The question is which biaxial strain in the (110) plane brings the volume per atom of CdAu (CsCl type) to 18.839 Å³, within 0.020 Å³. It is answered with r2SCAN in VASP 6.6.1. The data set covers -0.5, 0, +0.5 and +1 % and no other settings.

The search begins at +0.5 %, with a result of 19.032 Å³. The current value is too high. The next setting is -0.5 %, because stretching a crystal usually gives it more volume. The result is 18.826 Å³. That is within the tolerance. In total the search took two runs. The runs can be interpolated. This puts exactly 18.839 Å³ at about -0.437 %.